**Determination of the biaxial strain in the (0001) plane required for a given mean nearest-neighbour distance of EuGe2 (P6/mmm)**

Calculations with LDA, carried out in VASP, are used to find the biaxial strain in the (0001) plane at which EuGe2 (P6/mmm) has a mean nearest-neighbour distance of 2.75 Å, to within 0.01 Å. At settings other than 0, +1, +2 and +3 %, no runs could be done.

A first run is made at 0 %. It gives 2.71 Å. It is known that stretching a crystal usually moves its atoms apart. With the current value too low, the search therefore moves to +2 %, where the result is 2.75 Å. This lies within the tolerance, and the search ends after two runs.